# Which of the crystals that contain zinc has the band gap I want?

Here the task is to find, among 10 crystals that contain zinc, a crystal whose band gap is 3.69 eV, with a tolerance of 0.06 eV. Each candidate is calculated separately with PBE, running FLEUR. These values rest on structures that had already been relaxed, using PBEsol rather than the present method.

For every candidate the mean atomic mass is known in advance, as the following table shows.

```
candidate    structure  mean atomic mass (u)
CaLiZn2          F-43m                 44.44
Zn2AuPtGe2         R3m                111.34
Mg2Zn3O5         I-4m2                 32.47
ZnPbBi2         P4/mmm                172.63
ZnHgSe2            R3m                105.98
Zn2Al3GaO8        R-3m                 29.24
MgZn2O3           P31m                 33.84
TiZn3       Cu3Au type                 61.00
ZnIn2S4         spinel                 60.47
ZnSe          wurtzite                 72.18
```

Earlier results tell me that, for crystals that contain zinc, the band gap mostly goes down when the mean atomic mass goes up. This guides which candidate I try next. The first candidate is ZnIn2S4. It gives 1.38 eV. The value falls short, so I look for a lower mean atomic mass and pick Zn2Al3GaO8, at 29.24 u. Its result is 3.65 eV. That is within the tolerance, so this is the crystal I was looking for.